How to set the pressure so that Ti2FeSe2S2 (C2/m) reaches a chosen volume per atom

To find the pressure that brings the volume per atom of Ti2FeSe2S2 (C2/m) to 15.0 Å³ (within 0.1 Å³), I ran a series of PBEsol calculations with VASP 6.6.1. The choice is limited to 0, 5, 10 and 20 GPa, so any answer has to be one of those.

At 10 GPa the result is 14.5 Å³. At this point the result is too low. The physics helps here: pressure lowers the volume per atom. So 0 GPa is the sensible next step, and it returns 15.6 Å³.

A straight line through the last two runs reaches the target at about 5.5 GPa. The nearest available setting is 5 GPa, which gives 15.0 Å³. The result is within the tolerance around the target, which ends the search after three runs.